**Search among barium-doped crystals for a target change in volume per atom**

The aim was to find, among 9 barium-doped crystals, one whose change in volume per atom is 1.49 % to within 0.10 %. I used r2SCAN in GPAW and calculated one candidate at a time.

I start from the distances to the site's neighbours obtained in earlier calculations, which the table below gives for each candidate.

```
candidate	crystal structure	defect	mean distance to neighbours (Å)
SrSiO3	cubic perovskite	Ba-doped, cell of 40 atoms	2.65
KMgP	P4/nmm	Ba-doped, cell of 24 atoms	3.58
SrB6	Pm-3m	Ba-doped, cell of 56 atoms	3.10
CsCl	rock salt	Ba-doped, cell of 32 atoms	3.15
CsCd4As3	P4/mmm	Ba-doped, cell of 32 atoms	4.12
SrCd2As2	P-3m1	Ba-doped, cell of 30 atoms	3.27
RbCdF3	cubic perovskite	Ba-doped, cell of 40 atoms	2.93
CsRbH2	P4/mmm	Ba-doped, cell of 32 atoms	2.92
K4HgP2	R-3m	Ba-doped, cell of 28 atoms	3.68
```

For barium-doped crystals, earlier results indicate that a larger distance to the site's neighbours mostly goes with a smaller value of change in volume per atom, and I chose the candidates with this in mind.

1. For the first candidate, Ba-doped CsCd4As3, the change in volume per atom is -2.63 %.
2. Too low, so I looked for a smaller distance to the site's neighbours and took Ba-doped CsRbH2 (2.92 Å). The result is 0.88 %.
3. A straight line through the last two results puts the target at a distance to the site's neighbours of about 2.71 Å. Of the remaining candidates, Ba-doped SrSiO3 comes closest (2.65 Å), and it gives 1.50 %.

This is the crystal sought, with a value that matches 1.49 % within the tolerance.